For LaAlO3 (cubic perovskite), the task is to tune the biaxial strain in the (110) plane until the volume per atom is 11.04 Å³ to within 0.05 Å³. The calculations were done with PBEsol in GPAW. The calculations can only be done at -3, -1.5, 0, +1.5 and +3 %. Any answer has to come from that set.

The first setting tried is 0 %, which gives 10.81 Å³.
As the value is too low and stretching a crystal usually gives it more volume, the search shifts to +1.5 %. That run gave 11.04 Å³.
That sits within the tolerance of the target, so no further runs are needed. Total: two runs.